Candidate search for a given density among crystals that contain carbon

11 crystals that contain carbon are candidates. Goal: density 6.07 g/cm³ within 0.30 g/cm³. The density of each is computed in turn with PET-MAD-S 1.6 in UPET.

Known mean atomic mass for all candidates:

```
candidate	structure	mean atomic mass (u)
Ta3Nb2C5	I4/mmm	78.9
NbSi7C8	P3m1	24.1
YNbCS	R3m	56.5
Si4GeSn3C8	R3m	39.8
HfTaCN	P4/mmm	96.4
Nb4CN3	P-3m1	53.2
VGaC2	P6_3mc	36.2
Si2Pb3C3	Pm	89.2
VSbC2	P6_3mc	49.2
TiCdSeC	Pmm2	62.8
Ge4SnC	P3m1	70.2
```

The choice relies on earlier results for crystals that contain carbon: where the mean atomic mass is higher, the density is mostly higher.

The search begins with NbSi7C8, which gives 3.70 g/cm³. Below target. Si4GeSn3C8, whose mean atomic mass is higher at 39.8 u, gives 5.22 g/cm³. A straight line through the last two results puts the target at a mean atomic mass of about 48.6 u. Nearest among those left: VSbC2 (49.2 u), giving 5.87 g/cm³. VSbC2 meets the target of 6.07 g/cm³ with 5.87 g/cm³, after three runs.